# The surface energy of films with (11-20) faces and the choice of a suitable crystal

Using PBE in Quantum ESPRESSO 7.5, the surface energy is calculated for one candidate after another, in order to find which of 11 films with (11-20) faces reaches 0.255 J/m² within 0.050 J/m². The values of mean nearest-neighbour distance from earlier calculations are collected in the following table.

```
candidate           crystal structure    film  mean nearest-neighbour distance (Å)
BP(11-20)                    wurtzite  11.2 Å                                 1.93
ZnCd2Hg2Te5(11-20)                R3m   4.6 Å                                 2.74
Hg2PBr(11-20)                     R3m   6.5 Å                                 2.47
LaLuO3(11-20)                    P3m1   7.5 Å                                 2.17
LaYO3(11-20)                     P3m1   7.6 Å                                 2.23
Cd5Te2Se2S(11-20)                 R3m   6.7 Å                                 2.64
SrMg2N2(11-20)                  P-3m1   7.3 Å                                 2.19
Ag2F(11-20)                 CdI2 type   7.6 Å                                 2.46
Al2O3(11-20)                      R3m  10.6 Å                                 1.82
Ga4InAs2P3(11-20)                 R3m   6.0 Å                                 2.42
SiGe2Pb3(11-20)                  P3m1   4.5 Å                                 2.73
```

Among films with (11-20) faces, the surface energy has in earlier results mostly fallen as the mean nearest-neighbour distance rises, and the search is guided accordingly. Starting with ZnCd2Hg2Te5(11-20), the calculated surface energy is 0.118 J/m². The result lies below the target. The next choice is therefore Cd5Te2Se2S(11-20), whose mean nearest-neighbour distance of 2.64 Å is smaller. Its result is 0.236 J/m². The search is thus complete: this crystal meets the requirement within the tolerance.